### Selecting by effective electron mass from a set of crystals that contain magnesium

The task is to find, among 13 crystals that contain magnesium, one whose effective electron mass is 0.497 mₑ to within 0.020 mₑ. Each candidate is calculated in turn with PBEsol in VASP 6.6.1. A relaxation with PBE preceded these calculations and provided the crystal structures. Earlier calculations give the minimum direct gap of each candidate, listed in the table below.

```
candidate    structure  minimum direct gap (eV)
MgZnO2            P3m1                      1.3
MgZn3CdTe5         R3m                      0.7
MgZn5Pb2Te8       P3m1                      1.1
Mg2SiGeO6           R3                      4.5
MgPbSeS           P3m1                      1.1
MgZr2O5           Cmcm                      4.4
Mg3Cd5O8            Pm                      0.5
MgZn7O8             Pm                      0.9
SrMgF4          P4/mmm                      5.6
MgZn2CdO4        P-42m                      0.7
MgZn3CdS5          R3m                      1.5
MgHf2ZnO6           R3                      4.3
Li6MgO4         P6_3mc                      4.2
```

We can be guided by a trend seen before in crystals that contain magnesium: those with a larger minimum direct gap mostly have a larger effective electron mass.

Our first choice is Mg2SiGeO6, which gives 0.385 mₑ.

Since the value is too low, we look for a larger minimum direct gap. SrMgF4, at 5.6 eV, gives 0.511 mₑ.

This is the crystal we were looking for, so the search ends after two runs.